10 films with (010) faces are candidates. Goal: ionisation energy 5.67 eV within 0.09 eV. The ionisation energy of each is computed in turn with PBEsol+D3(BJ) in SIESTA. All crystal structures come from a prior relaxation with PBEsol.

For each candidate, the band gap is already available from earlier calculations. Values are listed below.

```
candidate	crystal structure	film	band gap (eV)
GaIn3N4(010)	Cm	6.9 Å	0.79
ZnCd3Se4(010)	Cm	6.3 Å	2.07
Ga4InSb4P(010)	Cm	8.6 Å	0.75
Cd2SeS(010)	Pmc2_1	21.9 Å	1.08
Si2N2O(010)	Cmc2_1	8.3 Å	3.01
In2Ag3BiO6(010)	C2/m	5.1 Å	1.16
Na3AlGeSe(010)	Ima2	6.9 Å	0.72
Mg3ZnO4(010)	C2/m	7.5 Å	1.42
SiGeO4(010)	Cmmm	12.3 Å	2.26
Al2B2SbAs3(010)	Cm	7.4 Å	0.46
```

Guide for the choice: in earlier results on films with (010) faces, those with a larger band gap mostly had a higher ionisation energy.

Starting with GaIn3N4(010), the calculation gives 5.37 eV. That is too low. Next comes a crystal with a larger band gap: Cd2SeS(010), at 1.08 eV. It gives 5.68 eV. This crystal satisfies the search for 5.67 eV. Total: two runs.